Here I looked for the share of Na replaced by Cs that gives NaCl (rock salt) a transverse speed of sound of 1.70 km/s, allowing a deviation of 0.06 km/s. All runs used PBEsol in VASP. Keep in mind that we can only run the calculations at 0, 25, 50, 75 and 100 %, so the answer has to be one of those settings.

The first run, at 0 %, gives 2.65 km/s. Starting at an extreme setting has a useful consequence here: the value was too high, so every remaining candidate lies on the same side. The next run used 50 % and returned 1.73 km/s. That is close enough to 1.70 km/s, so no further runs were needed.